This section searches 13 point defects in crystals that contain tellurium for one with a change in volume per atom of -3.249 %, to within 0.200 %. Candidates are calculated one at a time with HSE06 in VASP.

Earlier calculations give the distance to the site's neighbours for each candidate, as shown in the following table.

| candidate | crystal structure | defect | mean distance to neighbours (Å) |
|---|---|---|---|
| Ga2CuAgTe2Se2 | C2 | I-doped, cell of 40 atoms | 2.8477 |
| Ag2HgSiTe2Se2 | C2 | Cu-doped, cell of 32 atoms | 2.5917 |
| MgCu2GeTe4 | I-42m | 12.5% As | 2.4384 |
| Cu2HgSiTe4 | I-42m | Ge-doped, cell of 40 atoms | 2.6128 |
| Bi2TeO2 | I4/mmm | 25% Sb | 2.1297 |
| VAg3Te4 | P-43m | 12.5% Bi | 2.7798 |
| Ga2Te5 | I4/m | 12.5% Zn | 2.6768 |
| AgInTe2 | P-4m2 | Ga-doped, cell of 32 atoms | 2.6643 |
| CdCuAgSiTe4 | I-4 | Au-doped, cell of 40 atoms | 2.7525 |
| CdTe | wurtzite | Sn-doped, cell of 36 atoms | 3.0620 |
| MgHgTe2 | I-42d | As-doped, cell of 40 atoms | 2.5731 |
| BaTe | CsCl type | Br-doped, cell of 32 atoms | 3.7094 |
| Te | P3_121 | 5.56% Be | 2.4371 |

For point defects in crystals that contain tellurium, it is known from earlier results that the distance to the site's neighbours and the change in volume per atom mostly rise together: those with a larger distance to the site's neighbours tend to have a larger change in volume per atom. This served as a guide in choosing.

Starting with Te with 5.56% Be, the calculated change in volume per atom is -8.209 %.

Since the result lies below the target, the next candidate should have a larger distance to the site's neighbours. This is Sn-doped CdTe, with 3.0620 Å, and its calculation gives 1.574 %.

The last two results define a straight line that reaches the target at a distance to the site's neighbours of about 2.7539 Å. Of the candidates not yet calculated, Au-doped CdCuAgSiTe4 (2.7525 Å) is closest, and its result is -1.497 %.

A straight line through the last two results puts the target at a distance to the site's neighbours of about 2.5759 Å. Of the remaining candidates, As-doped MgHgTe2 comes nearest, with 2.5731 Å, and it gives -1.127 %.

The result for As-doped MgHgTe2 moved away from the target, contrary to the rule of thumb, which shows that the distance to the site's neighbours is not the only factor. The search nevertheless continues. With the result too high, MgCu2GeTe4 with 12.5% As is chosen next for its smaller distance to the site's neighbours of 2.4384 Å. It gives -3.332 %.

This crystal is therefore the one that was sought, found after five runs.